Which of 8 crystals that contain tin has a mean nearest-neighbour distance of 2.55 Å, within 0.03 Å? The mean nearest-neighbour distance is calculated with PBE in SIESTA, one candidate at a time.

Already available for all candidates is the mean atomic mass:

| candidate | mean atomic mass (u) |
|---|---|
| NaLiSn4O6 (P-3m1) | 50.06 |
| Y4Hf2TiSnO14 (C2/m) | 50.14 |
| CdCu2Sn (P-6m2) | 89.55 |
| CoSnO3 (R-3) | 45.13 |
| In2AgSn (P-3m1) | 114.05 |
| Sn2TeS3 (Ima2) | 76.87 |
| CuAuPdSn (Pmm2) | 121.41 |
| LiMgAuSn (F-43m) | 86.73 |

Among crystals that contain tin, a higher mean atomic mass has mostly gone with a larger mean nearest-neighbour distance in earlier results, and the choice follows this.

First: In2AgSn, with a mean nearest-neighbour distance of 3.11 Å. Too high. Next comes Sn2TeS3, with a lower mean atomic mass of 76.87 u, giving 2.68 Å. That is too high, so a crystal with a lower mean atomic mass is next: Y4Hf2TiSnO14, at 50.14 u. It gives 2.10 Å. No match found. The expected mean atomic mass runs from 50.14 u to 76.87 u, based on the results so far and the search rule. No untried candidate lies in this interval. The nearest result was that of Sn2TeS3, at 2.68 Å.